At what biaxial strain in the (100) plane does the band gap of TaSbO5 (Pm) come to 1.33 eV? A result within 0.03 eV is accepted, and each run is made with LDA in VASP 6.6.1. It is assumed that runs are possible at -1.6, -0.8, 0, +0.8 and +1.6 % and at no other settings.

A first run is made at 0 %, and a value of 1.47 eV is obtained. This is too high, and from a single run the direction of the next step cannot be known. A second run is therefore made at +1.6 %, giving 1.23 eV. A straight-line estimate from the last two runs gives approximately +0.93 %. The nearest possible setting, +0.8 %, is taken, and a value of 1.33 eV results. This is within the tolerance, and the search is ended.